We wish to know the pressure at which the mean nearest-neighbour distance of NbN (WC type) comes to 2.2182 Å, give or take 0.0010 Å. Calculations with MACE-MPA-0, carried out in MACE, will settle the question. Runs are available at 0, 3, 6, 9 and 12 GPa only, so the answer must be sought among these settings.

The first run, at 12 GPa, gives 2.2142 Å. Our value is too low at this stage. Since pressure usually brings the atoms closer together, the next setting to try is 9 GPa, and it gives 2.2189 Å. This is within the tolerance, so the search stops here. By interpolation between the runs made, the value would equal 2.2182 Å at roughly 9.45 GPa.